Our aim was to tune the biaxial strain in the (001) plane until the density of RuO2 (rutile) came within 0.030 g/cm³ of 6.705 g/cm³. All runs were done in CP2K with PBE. The calculations could be done at -3, -1.5, 0, +1.5 and +3 % only.

We started at -3 % and got 7.125 g/cm³.

Since stretching a crystal usually lowers its density and our value was too high, it made sense to try 0 % next. That run gave 6.848 g/cm³.

Following a straight line through the two latest points, the target should be at roughly +1.5 %. At +1.5 %, the closest setting available, we get 6.719 g/cm³.

This is close enough to 6.705 g/cm³, and we are done after three runs.